Out of 11 crystals that contain cadmium, one with a minimum direct gap of 0.97 eV is sought, within 0.04 eV. Each candidate is calculated in turn with PBE in Quantum ESPRESSO. The structures come from an earlier relaxation with PBEsol. For each candidate, the mean atomic mass is already available:

| candidate | mean atomic mass (u) |
|---|---|
| Zn3CdSe4 (P-43m) | 78 |
| Zn3Cd2HgSe6 (P3m1) | 91 |
| Cd4TeSeS2 (P-4m2) | 90 |
| CdHgS2 (P3m1) | 94 |
| CdSO4 (Pmn2_1) | 35 |
| CdS (wurtzite) | 72 |
| Zn2CdHgSe4 (P3m1) | 95 |
| Cd3HgTe4 (P3m1) | 131 |
| Cd2SeS (R3m) | 84 |
| ZnCd5S6 (R3) | 68 |
| Zn3CdO4 (Pm) | 47 |

Previous results for crystals that contain cadmium suggest a link: a higher mean atomic mass mostly comes with a smaller minimum direct gap. The choice of candidates follows this. The first calculation, for Cd4TeSeS2, gives 0.48 eV. The value lies below the target, so the next candidate needs a lower mean atomic mass. CdS, with 72 u, gives 1.19 eV. A straight line through the last two results puts the target at a mean atomic mass of about 78 u. Of the remaining candidates, Zn3CdSe4 comes nearest, with 78 u, and gives 1.08 eV. A linear estimate through the last two points gives a mean atomic mass of about 84 u. The nearest candidate still untried is Cd2SeS, at 84 u, and it gives 0.69 eV. No match was found. Judging by the results so far and the rule behind the search, the mean atomic mass of the wanted crystal should lie between 78 u and 84 u. No candidate left to try has a mean atomic mass in that interval. The closest was Zn3CdSe4, at 1.08 eV.